We look for the number of layers at which the effective hole mass of HfS2 (CdI2 type) reaches 0.251 mₑ, within 0.003 mₑ, using PBE in PySCF 2.15.1. Before these calculations, the crystal structures were relaxed with PBE+D3(BJ). We can run at 1, 2, 3 and 4 layers only.

At 4 layers, the first result is 2.611 mₑ.

Because the first run already sat at one end of the range and came out too high, the search can only move to one side. With 3 layers, the result is 0.293 mₑ.

Going further in the same direction, 2 layers returns 0.259 mₑ.

The direction was right, so we push on to 1 layer, which gives 0.252 mₑ.

That is close enough to the target of 0.251 mₑ, and the search stops here.